Which of 10 crystals of four elements has a minimum direct gap of 0.4 eV, within 0.1 eV? The minimum direct gap is calculated with r2SCAN in GPAW 26.7.0, one candidate at a time. For each candidate, the mean nearest-neighbour distance comes from earlier calculations. They are listed below.

| candidate | mean nearest-neighbour distance (Å) |
|---|---|
| ZnPbTeSe (R3m) | 2.646 |
| Cd2HgTe2Se (I-4m2) | 2.756 |
| LiAgGeS3 (P2_1) | 2.287 |
| YVNi2Sn2 (R3m) | 2.485 |
| Al2InAsP2 (Cm) | 2.411 |
| ZnSiAsP (Cc) | 2.311 |
| In4SbAsP2 (P-42m) | 2.619 |
| CsSnIBr2 (Amm2) | 3.174 |
| CdMoSnO6 (P312) | 1.982 |
| YSc2InN4 (P2/m) | 2.287 |

For crystals of four elements, the mean nearest-neighbour distance and the minimum direct gap tend to move in opposite directions. Earlier results show that a larger mean nearest-neighbour distance mostly means a smaller minimum direct gap. The search follows that hint. We start with ZnPbTeSe. The calculation gives 1.6 eV. The result is too high. The next pick is CsSnIBr2, with a larger mean nearest-neighbour distance of 3.174 Å. It returns 0.4 eV. This crystal is the one the search was looking for.